We want the pressure at which RbLiMgF4 (P4/mmm) has a band gap of 5.92 eV, to within 0.01 eV. To find it we run WC in ABINIT at several settings. Keep in mind that the geometries were taken from a PBEsol relaxation done beforehand. The setup allows runs at 0, 2, 4 and 8 GPa and at nothing in between.

At 0 GPa the result is 5.64 eV. Because the first run already used an extreme setting and its value was too low, the search can only move in one direction. We tried 4 GPa next, which gives 5.85 eV. Since the last step fell short, the next setting is 8 GPa, beyond it. It yields 5.92 eV. That is within the tolerance, so the search ends here.